The task is to find, among 10 crystals of space group R3c, a crystal whose elastic constant C33 is 304.31 GPa. A deviation of 8.00 GPa is allowed. The calculations use MACE-MPA-0 in MACE, one crystal after another. The table lists the mean nearest-neighbour distance for each candidate. These values come from earlier calculations.

```
candidate	mean nearest-neighbour distance (Å)
CrGaO3	1.9509
AlFeO3	1.9167
GaInO3	1.9973
AlBiSe3	2.6465
AlInS3	2.4320
AlInO3	1.9475
AlInSe3	2.6004
LiTaO3	1.9531
ScTiO3	2.0262
TiIrO3	2.0255
```

Earlier results for crystals of space group R3c show that those with a larger mean nearest-neighbour distance mostly have a lower elastic constant C33. We use this to choose the next candidate. First we calculate AlInSe3. This gives 95.02 GPa. Too low. We move to a smaller mean nearest-neighbour distance and choose GaInO3 (1.9973 Å). This gives 229.12 GPa. We are too low. A crystal with a smaller mean nearest-neighbour distance should help. AlFeO3 has 1.9167 Å and gives 300.42 GPa. This is the crystal sought. We found it after three runs.